Calculations with PBE, performed in CP2K, are used to locate the share of Ge replaced by C at which Si5Ge6Sn (Cm) has a lattice parameter b of 3.9873 Å, within 0.0200 Å. Within this study, a crystal can be computed at 0, 16.7, 50, 83.3 and 100 % only.

At 50 %, the starting point, the calculation returns 3.5634 Å.

Because the value is below the target and its trend is not yet known, the next run is placed at 16.7 %. It gives 3.9173 Å.

Direction correct, distance too short: the next run goes on to 0 % and gives 4.0359 Å.

No setting met the target. The results at 0 % and 16.7 %, which are neighbouring settings, bracket 3.9873 Å, yet neither lies within the tolerance. The closer of the two is 0 %, at 4.0359 Å, and a straight-line interpolation between them reaches the target near 7 %.